The density of 8 crystals that contain potassium is calculated one by one with vdW-DF (SIESTA) until one reaches 3.10 g/cm³ within 0.10 g/cm³. Mean atomic mass is available for every candidate:

<table>
<tr><th>candidate</th><th>mean atomic mass (u)</th></tr>
<tr><td>KLaHf2O6 (I-42m)</td><td>63</td></tr>
<tr><td>CsRbK2Br2N2O16 (C222)</td><td>31</td></tr>
<tr><td>RbKGeF6 (P3m1)</td><td>35</td></tr>
<tr><td>KTaO3 (cubic perovskite)</td><td>54</td></tr>
<tr><td>CsKBrNO8 (I-4m2)</td><td>33</td></tr>
<tr><td>CsK3I2Br2 (I4/mmm)</td><td>83</td></tr>
<tr><td>CsRb2KI2Br2 (I-4m2)</td><td>95</td></tr>
<tr><td>RbKBrNO8 (I-4m2)</td><td>29</td></tr>
</table>

Guide for the search: in earlier results for crystals that contain potassium, density mostly rises with mean atomic mass, a higher mean atomic mass going with a higher density.

The first candidate, KTaO3, gives 6.70 g/cm³. Above target, so lower mean atomic mass next: RbKBrNO8, mean atomic mass 29 u, gives 2.85 g/cm³. Estimate by straight line: mean atomic mass ≈ 31 u. Next CsRbK2Br2N2O16 (31 u): 2.97 g/cm³. To bring the result up, CsKBrNO8 is calculated next, with a higher mean atomic mass of 33 u. It gives 3.08 g/cm³. This is the crystal sought. Search closed.